We determine at what pressure the volume per atom of MnGeO3 (R3c) comes to 9.787 Å³ within a tolerance of 0.020 Å³. The calculations are carried out with r2SCAN in VASP. Within the present set of calculations, the setting can take only the values 0, 2.5, 5, 7.5 and 10 GPa, and values in between are not accessible.

The first run, at 0 GPa, gives 9.907 Å³. As the current result is too high and pressure lowers the volume per atom, the search continues on the side this indicates, with 5 GPa. That run gives 9.681 Å³. A straight line through the last two runs reaches the target at about 2.7 GPa. The nearest available setting is 2.5 GPa, and there the calculation gives 9.789 Å³. The search thus ends at 2.5 GPa, where the value of 9.789 Å³ agrees with the target within the tolerance. It took three runs.